The aim is to find the share of P replaced by Sb at which MnFeP (P-62m) has a net spin moment per atom of 1.461 μB, to within 0.010 μB. Each trial setting is calculated with LDA using SIESTA. All calculations start from structures previously relaxed with r2SCAN. Runs are available at 0, 33.3, 66.7 and 100 % and at no other settings.

The first run, at 33.3 %, gives 1.395 μB.

The result is lower than wanted. Which way to move is not yet known from one run, so the next calculation is at 100 %. It gives 1.589 μB.

A straight line through the last two runs reaches the target at about 56 %. The nearest available setting is 66.7 %, which gives 1.456 μB.

This is within the tolerance, so the search is complete.

The table below lists every run described above, in the order in which it was made.

\begin{tabular}{lr}
\hline
share replaced (\%) & net moment per atom (μB) \\
\hline
33.3 & 1.395 \\
100 & 1.589 \\
66.7 & 1.456 \\
\hline
\end{tabular}